# Matching a desired minimum optical phonon frequency across crystals that contain gallium

To find which of 13 crystals that contain gallium reaches a minimum optical phonon frequency of 55.5 cm⁻¹ within 2.0 cm⁻¹, the candidates are calculated one after another with MACE at the MACE-MPA-0 level. The bulk modulus of each candidate is known from earlier calculations and is listed in the following table.

| candidate | structure | bulk modulus (GPa) |
|---|---|---|
| Ga3Sb2As | I-4m2 | 50.56 |
| EuAlGa2Pt | Imm2 | 68.18 |
| Ga2InB2P5 | I-4m2 | 86.92 |
| ZnGaCuIr | I-4m2 | 162.55 |
| Ga2In3P5 | Imm2 | 72.93 |
| ScNbGa2 | Pmmm | 114.48 |
| GaAlSb2 | P-4m2 | 51.52 |
| ScAl3Ga2N6 | Cm | 162.95 |
| GaInTe2 | P4/mmm | 43.78 |
| Al3Ga4As7 | Cm | 72.86 |
| Ga2InSb3 | R3 | 45.90 |
| GaAuAsCl | I2_12_12_1 | 23.25 |
| Zn2GaIn3O8 | R-3m | 138.52 |

Among crystals that contain gallium, earlier results indicate that a higher bulk modulus mostly goes together with a higher minimum optical phonon frequency, which served as a guide in selecting the next candidate.

1. EuAlGa2Pt is taken as the first candidate and yields 65.0 cm⁻¹.
2. The value lies above the target, which points to a candidate whose bulk modulus is lower. For GaAlSb2, with 51.52 GPa, the result is 63.4 cm⁻¹.
3. Because the last value is too high, GaInTe2 is chosen next for its lower bulk modulus of 43.78 GPa, yielding 25.9 cm⁻¹.
4. The value lies below the target, which points to a candidate whose bulk modulus is higher. For Ga3Sb2As, with 50.56 GPa, the result is 56.0 cm⁻¹.

As this result meets the target within the tolerance, this crystal is the one being looked for, and the search was complete after four runs.